The task is to find the biaxial strain in the (0001) plane that brings the phonon-limited electron mobility at 300 K of ZnO (wurtzite) to 308.2 cm²/(V s). A deviation of up to 2.0 cm²/(V s) is accepted. We use PBEsol in Quantum ESPRESSO. For the mobility, the bands were fitted to HSE06 in VASP, and the electron–phonon couplings come from a GGA in Quantum ESPRESSO. Only the settings 0, +1.2, +2.4 and +3.6 % are available for runs.

At 0 %, the first run yields 316.3 cm²/(V s). The search started from an extreme setting. That run gave a value that was too high. All remaining settings therefore lie on one side. The next choice was +1.2 %, which gave 307.9 cm²/(V s). This is close enough to the target of 308.2 cm²/(V s). The search stops here. Interpolation between the runs puts an exact value of 308.2 cm²/(V s) near +1.16 %.